For BaO2 (I4/mmm), the share of Ba replaced by Sr is varied until the lattice parameter c is 6.86 Å within 0.01 Å. All runs use r2SCAN in the unnamed code. The settings open to calculation are 0, 25, 50, 75 and 100 %, and no others.

First run at 25 %: 6.82 Å.

This is too low, and one run does not show which way to go. A second run at 75 % gives 6.73 Å.

A linear estimate through the last two results gives about 3 %. Nearest available is 0 %: 6.86 Å.

This is within the tolerance. The search is complete after three runs.